Target: a density of 5.02 g/cm³ ± 0.01 g/cm³ for CdS (wurtzite). Runs with LDA in GPAW vary the biaxial strain in the (11-20) plane until the target is met. Runs are possible only at -2.4, -1.2, 0, +1.2 and +2.4 %.

The first run, at +2.4 %, gives 4.95 g/cm³. With the value too low, the search turns to 0 %, because stretching a crystal usually lowers its density. The run gives 5.05 g/cm³. The last two runs, joined by a straight line, point to about +0.7 %. The next run, at +1.2 %, the nearest available setting, gives 5.00 g/cm³. 0 % and +1.2 % sit next to each other in the list of settings. Their results enclose 5.02 g/cm³, but each misses it by more than the tolerance. The search stops here with +1.2 % as the closest, at 5.00 g/cm³. A straight line between the two points crosses the target near +0.7 %.